We want the biaxial strain in the (001) plane at which GaCuTe2 (I-42d) has a volume per atom of 27.07 Å³, to within 0.03 Å³. To find it we run PET-OMAD-S in UPET at several settings. The setup allows runs at -1.6, -0.8, 0, +0.8 and +1.6 % and at nothing in between.

A first calculation at 0 % yields 26.92 Å³.
The current result is too low. It helps to recall that stretching a crystal usually gives it more volume. Following that, we moved to +0.8 %, with a result of 27.09 Å³.
The result lies within the tolerance, and we stop the search at this point.